### Which pressure gives Ru (hcp) the wanted product of resistivity and mean free path?

The question here is at which pressure the product of resistivity and mean free path of Ru (hcp) reaches 4.58 ×10⁻¹⁶ Ω m², within 0.01 ×10⁻¹⁶ Ω m². Calculations with r2SCAN in the unnamed code answer it. One thing to be aware of is that the setting cannot be varied freely. Runs are possible at 0, 2.5, 5, 7.5 and 10 GPa and at no other values.

Starting at 10 GPa, the value is 4.51 ×10⁻¹⁶ Ω m². Starting at an extreme setting has a useful consequence here: the value was too low, so every remaining candidate lies on the same side. The next run used 7.5 GPa and returned 4.53 ×10⁻¹⁶ Ω m². The direction was right and the step too small, so the next run goes further, to 5 GPa, with the result 4.56 ×10⁻¹⁶ Ω m². A linear estimate from the last two runs suggests 3.3 GPa. I ran the nearest available setting, 2.5 GPa, and got 4.58 ×10⁻¹⁶ Ω m². That is close enough to 4.58 ×10⁻¹⁶ Ω m², so no further runs were needed.

Below are all the runs described above, listed in the order I made them.

| pressure (GPa) | resistivity × mean free path (×10⁻¹⁶ Ω m²) |
|---|---|
| 10 | 4.51 |
| 7.5 | 4.53 |
| 5 | 4.56 |
| 2.5 | 4.58 |